## Which of the crystals that contain carbon has the wanted density

Which of 10 crystals that contain carbon has a density of 2.6 g/cm³, within 0.1 g/cm³? The density is calculated for one candidate at a time. The calculations use LDA in CP2K 2026.2. For each candidate, the mean atomic mass is known in advance. It is shown below.

\begin{tabular}{lrr}
\hline
candidate & structure & mean atomic mass (u) \\
\hline
Zr5As3C2 & R-3m & 70 \\
Zr2Al3C4 & P6\_3/mmc & 35 \\
Zr3Ti3In2C2 & Pmmm & 67 \\
RbC8 & P6/mmm & 20 \\
SnC & wurtzite & 65 \\
Sc4CN3 & Pm-3m & 29 \\
Si2PbC3 & I-4m2 & 50 \\
Si7Ge4C3 & Imm2 & 37 \\
Cr4GaTlC2 & P-6m2 & 63 \\
Ti2Al3C4 & P6\_3/mmc & 25 \\
\hline
\end{tabular}

Earlier results cover crystals that contain carbon. In them, the density is mostly higher where the mean atomic mass is higher. This helps decide which candidate to try.

1. The first calculation is for Sc4CN3. It gives a density of 4.3 g/cm³.
2. The value is too high. The next crystal, RbC8, has a lower mean atomic mass: 20 u. It gives 2.6 g/cm³.

That is close enough to 2.6 g/cm³. So this crystal is the answer. It took two runs.